Locating a prescribed maximum gap near the Fermi level within a set of titanium-doped crystals

Which of 10 titanium-doped crystals has a maximum gap near the Fermi level of 0.47 eV, within 0.08 eV? Calculations with r2SCAN in VASP are run for one candidate at a time.

The starting point is the distance to the site's neighbours of each candidate, taken from earlier calculations. The table lists them.

\begin{tabular}{lrrr}
\hline
candidate & crystal structure & defect & mean distance to neighbours (Å) \\
\hline
NbFeSb & half-Heusler & Ti-doped, cell of 24 atoms & 2.59 \\
Cs2ZrI6 & Fm-3m & Ti-doped, cell of 36 atoms & 2.77 \\
SrBi2O6 & P-31m & Ti-doped, cell of 27 atoms & 1.98 \\
NbInO4 & P2/c & Ti-doped, cell of 24 atoms & 1.98 \\
BiVO4 & I4\_1/amd & Ti-doped, cell of 36 atoms & 1.82 \\
Y2ScInN4 & R3m & Ti-doped, cell of 32 atoms & 2.21 \\
Sc2AlIn3N6 & P3m1 & Ti-doped, cell of 36 atoms & 2.17 \\
GaAgTe2 & I-42d & Ti-doped, cell of 32 atoms & 2.69 \\
AgGaS2 & I-42d & Ti-doped, cell of 32 atoms & 2.35 \\
YScAlN3 & Cm & Ti-doped, cell of 24 atoms & 2.19 \\
\hline
\end{tabular}

Among titanium-doped crystals, a larger distance to the site's neighbours mostly goes with a smaller value of the maximum gap near the Fermi level, according to earlier results. The search uses this relation.

The calculation begins with Ti-doped Y2ScInN4 and yields 0.97 eV. The target lies below this value. The next crystal should have a larger distance to the site's neighbours, and Ti-doped AgGaS2, at 2.35 Å, is chosen. Its result is 1.02 eV. For Ti-doped AgGaS2, the value moved the wrong way. The distance to the site's neighbours alone does not determine the result. Further candidates are examined. Since the result is too high, a candidate with a larger distance to the site's neighbours is chosen. Ti-doped NbFeSb has a distance to the site's neighbours of 2.59 Å and gives 0.48 eV. This is the crystal that was looked for. No further candidate needs to be examined.